Biaxial strain in the (0001) plane needed for a given mean nearest-neighbour distance in Y3AlNiS7 (P6_3)

For Y3AlNiS7 (P6_3), the aim is to locate the biaxial strain in the (0001) plane at which the mean nearest-neighbour distance equals 2.429 Å within 0.001 Å. The runs below were done with PET-OMat-S in UPET 0.3.1. Calculations for this entry are available only at -2, -1, 0 and +1 %.

The search begins at 0 %, where the result is 2.424 Å. The value so far is too low, and since stretching a crystal usually moves its atoms apart, the next setting to try is +1 %, which gives 2.429 Å. The value is close enough to the target of 2.429 Å, which ends the search after two runs.